We ask at which biaxial strain in the (0001) plane the mean nearest-neighbour distance of Na3LiS4 (P-3m1) reaches 2.4832 Å, within 0.0020 Å, and answer this with LDA calculations in VASP 6.6.1. Calculations are available only at the following settings: -2.4, -1.2, 0, +1.2 and +2.4 %.

We begin at +1.2 %, where the calculation yields 2.4726 Å. The current value is too low, and the physics offers a clear guide here: stretching a crystal usually moves its atoms apart. Following this, the search turns to +2.4 %, where the value is 2.4842 Å. The value falls within the tolerance, and the search stops here, having used two runs. To reach exactly 2.4832 Å, an interpolation between the runs suggests a setting of about +2.30 %.